Problem: which of 9 crystals that contain platinum has a density of 10.528 g/cm³, to within 0.400 g/cm³? We calculate the density with PET-OMAD-S in UPET 0.3.1, one candidate at a time. The following table gives the known mean atomic mass of each candidate.

| candidate | structure | mean atomic mass (u) |
|---|---|---|
| AlTlPt4P3I3 | P3m1 | 123.78 |
| In2Pt8P | P4/mmm | 165.57 |
| TiPtSiGe | Pmn2_1 | 85.92 |
| PtW | Pmma | 189.46 |
| Pt3Sn7 | Im-3m | 141.62 |
| Pt7Sb | Fm-3m | 185.92 |
| Al4Pt | I4/mmm | 60.60 |
| Co4CuPt3O8 | R-3m | 63.28 |
| AlPt3 | I4/mcm | 153.06 |

Previous results for crystals that contain platinum indicate that the density is mostly higher when the mean atomic mass is higher. That helps us choose among the candidates.

For TiPtSiGe, the first crystal we calculate, the density is 9.074 g/cm³. As the value falls short of the target, the next candidate is chosen with a higher mean atomic mass. This is AlTlPt4P3I3 (123.78 u), which yields 9.686 g/cm³. Fitting a straight line to the last two results points to a mean atomic mass of about 175.87 u. The nearest candidate left is Pt7Sb with 185.92 u, and we find 19.747 g/cm³. From the last two results, a linear estimate gives a mean atomic mass of about 128.98 u. Among the crystals not yet calculated, Pt3Sn7 is closest with 141.62 u. Its result is 10.667 g/cm³. The search ends here, since this is the crystal we wanted.